We calculate the elastic constant C12 of 11 crystals that contain strontium one by one with PBE in Quantum ESPRESSO 7.5 until one reaches 34 GPa within 4 GPa.

The following table shows the mean nearest-neighbour distance of each candidate, taken from earlier calculations.

```
candidate                  mean nearest-neighbour distance (Å)
SrPbCl4 (R-3m)                                          3.0444
SrCl2 (fluorite)                                        3.0482
KSrBr3 (P4/mbm)                                         3.1251
SrMoO3 (cubic perovskite)                               2.1642
Sr2N (R-3m)                                             2.6113
SrZrO3 (cubic perovskite)                               2.2573
SrPbO3 (cubic perovskite)                               2.3193
SrZn2N2 (P-3m1)                                         2.2509
SrSi2 (CdI2 type)                                       2.6792
SrMnO3 (cubic perovskite)                               2.0798
KSrCl3 (P4/mbm)                                         2.9633
```

The choice follows a trend from earlier results for crystals that contain strontium: where the mean nearest-neighbour distance is larger, the elastic constant C12 is mostly lower.

For the first candidate, KSrBr3, the calculation yields 17 GPa.

The value falls short of the target, so we move to KSrCl3, whose mean nearest-neighbour distance of 2.9633 Å is smaller. It gives 20 GPa.

The last two results, joined by a straight line, point to a mean nearest-neighbour distance of about 2.2082 Å. Among the candidates left, SrZn2N2 with 2.2509 Å is nearest, and its result is 48 GPa.

From a linear estimate through the last two results, the target lies at a mean nearest-neighbour distance of about 2.6071 Å. The closest remaining crystal, Sr2N (2.6113 Å), gives 22 GPa.

Drawing a straight line through the two latest results, we expect the target at a mean nearest-neighbour distance of about 2.4450 Å. We take SrPbO3, at 2.3193 Å the closest left, and obtain 48 GPa.

After five runs, the search ends without a match. The results so far and the rule that guides the search place the wanted crystal at a mean nearest-neighbour distance between 2.3193 Å and 2.6113 Å, yet none of the untried candidates falls in this range. The closest result is that of Sr2N, at 22 GPa.